**Finding the strain along [100] under uniaxial stress that gives ScTaO4 (I-4m2) a chosen band gap**

For ScTaO4 (I-4m2), what strain along [100] under uniaxial stress gives a band gap of 2.654 eV within 0.010 eV? Calculations with AM05, done in SIESTA 5.4.2, will tell us. Only a fixed set of settings is available for the runs, namely -3, -1.5, 0, +1.5 and +3 %.

To start, we try 0 %, which gives 2.614 eV.

The value is too low so far. Since one result says nothing about the direction, we try a second setting, +1.5 %, and obtain 2.562 eV.

A linear estimate from the last two runs puts the target at roughly −1.2 %. The nearest setting available is −1.5 %, and the run there yields 2.676 eV.

Neither −1.5 % nor 0 % gives a result within the tolerance, although the target of 2.654 eV lies between them and they are neighbours among the available settings. We therefore take −1.5 % as the closest, with 2.676 eV. If the result changed linearly between the two, the target would be reached at about −1.0 %.